### Controlling the effective hole mass of Cs2ZnBr4 (Pnma) with the strain along [010] under uniaxial stress

The question here is at which strain along [010] under uniaxial stress the effective hole mass of Cs2ZnBr4 (Pnma) comes to 1.16 mₑ, to within 0.01 mₑ. Calculations with r2SCAN in VASP are used to find it. The settings open to us are limited to 0, +0.5, +1 and +1.5 %, so only these can be considered.

Our starting point is 0 %. There the result is 1.10 mₑ. Since the first run sat at an extreme setting and gave too low a value, only one direction is left to search. The next run used +1 %. It gave 1.16 mₑ. The result is within the tolerance of the target value, so no further runs are needed. In total the search took two runs.